Among 13 crystals that contain ruthenium, we look for one whose formation energy equals -1.44 eV/atom, within 0.10 eV/atom, calculating one candidate after another with PBE in Quantum ESPRESSO.

The mean atomic mass of each candidate is already known and appears in the table below.

| candidate | structure | mean atomic mass (u) |
|---|---|---|
| NiIrRu2Ge2 | P-4m2 | 99.72 |
| ZrRuP | P-62m | 74.42 |
| Ru2Mo2CN3 | P3m1 | 56.01 |
| Sr2TiRuO6 | P4/mmm | 42.02 |
| Ca2HfRuO6 | C2/m | 45.57 |
| BaRuSnPbO6 | I-4 | 66.03 |
| MnRuP2 | Pmc2_1 | 54.49 |
| PdRuOs4 | Cmme | 161.40 |
| Ba2ZrRuO6 | P4/mmm | 56.29 |
| Ir3RuSi8 | C2/m | 75.20 |
| IrRu4 | I4/mmm | 119.30 |
| RuSb2 | Pnnm | 114.86 |
| RuSi | P4/nmm | 64.58 |

The choice follows a trend in earlier results for crystals that contain ruthenium: where the mean atomic mass is higher, the formation energy is mostly higher as well. A calculation on Ba2ZrRuO6 opens the search and returns -2.49 eV/atom. Too low, so we turn to NiIrRu2Ge2, whose mean atomic mass of 99.72 u is higher. It gives -0.03 eV/atom. A linear estimate from the last two results points to a mean atomic mass near 74.83 u. The closest remaining candidate is Ir3RuSi8, at 75.20 u, and it yields -0.43 eV/atom. The result lies above the target. We move to a lower mean atomic mass and take BaRuSnPbO6 (66.03 u), which yields -1.47 eV/atom. This crystal matches the target of -1.44 eV/atom, so no further candidate is needed.